The question is simple to state: what share of Zr replaced by Hf gives ZrO2 (P2_1/c) a formation energy of -3.67 eV/atom, to within 0.01 eV/atom? Calculations with PBEsol in SIESTA 5.4.2 provide the answer. The settings at which I am able to carry out runs are 0, 25, 50, 75 and 100 %.

My first run is at 25 %. The result is -3.65 eV/atom. The value so far is too high, but I do not yet know which way to go. A second run at 75 % gives -3.70 eV/atom. Fitting a straight line through the two latest runs, I estimate 45 %. At 50 %, the closest setting available, the value is -3.68 eV/atom. That is close enough to the target of -3.67 eV/atom, and I stop after three runs.